Finding the strain along [001] under uniaxial stress at which KLaSn2O6 (P4/mmm) has the wanted uniaxial stress

At which strain along [001] under uniaxial stress does KLaSn2O6 (P4/mmm) reach a uniaxial stress of 3.660 GPa, within 0.400 GPa? We settle this with PBEsol calculations done in Quantum ESPRESSO. The calculations can be done at -2, -1, +1 and +2 % and at no other settings.

A first run at −2 % yields −5.640 GPa. Our current value was too low. Physics helps here: more stretching needs more tensile stress. That fixes the side of the next setting, +1 %, and the run there gave 2.438 GPa. Since the last step did not go far enough, the next setting is +2 %, further in the same direction, with a result of 4.636 GPa. The search ends without a match. The target, 3.660 GPa, falls between the results for the neighbouring settings +1 % and +2 %, and both lie outside the tolerance. We report +2 %, with 4.636 GPa, as the closest. A linear interpolation suggests the target would be reached at about +1.6 %.